### Tuning the minimum direct gap of AlBiO3 (R3c) by pressure

The question considered here is the pressure at which AlBiO3 (R3c) attains a minimum direct gap of 2.783 eV, with a tolerance of 0.007 eV. Calculations with PBE, carried out in CP2K 2026.2, are used to answer it. Calculations are available only at 0, 2.5, 5 and 10 GPa.

A first calculation at 0 GPa yields 2.820 eV.

A value that is too high at the very edge of the range leaves only one direction open. Accordingly, 2.5 GPa is tried next, with a result of 2.781 eV.

The value is thus close enough to the target of 2.783 eV, and the search concludes.